Our target is a mean nearest-neighbour distance of 2.3377 Å for Y2ScInN4 (R3m), with a tolerance of 0.0006 Å. The quantity to vary is the shear strain between [1-100] and [0001]. Calculations are done with SevenNet-0+D3(BJ) in SevenNet. Only the settings 0, +0.75, +1.5 and +2.25 % are available for the calculations.

At 0 %, the calculation gives 2.3420 Å. The first setting lies at the end of the range. Its value is too high. So the search continues on the one side that is left, with +1.5 %. This gives 2.3340 Å. We draw a straight line through the last two results. It meets the target near +0.81 %. We run at +0.75 %, the closest setting, and get 2.3380 Å. This lies within the tolerance, so we are done.